Our question is simple to state: what strain along [001] under uniaxial stress brings the uniaxial stress of PbTiO3 (I4/m) to -1.324 GPa, to within 0.300 GPa? Calculations with PET-MAD-S 1.6 in UPET will tell us. Runs are available at -2, -1, +1 and +2 % and at no other settings.

The first run, at +1 %, gives 1.579 GPa. Our current value is too high. Because more stretching needs more tensile stress, the next run uses -2 %, and the result is -3.112 GPa.

Drawing a straight line through the last two results, we expect the target near -0.9 %. We run at -1 %, the closest setting we can use, and get -1.531 GPa. This lies within the tolerance, so we are done.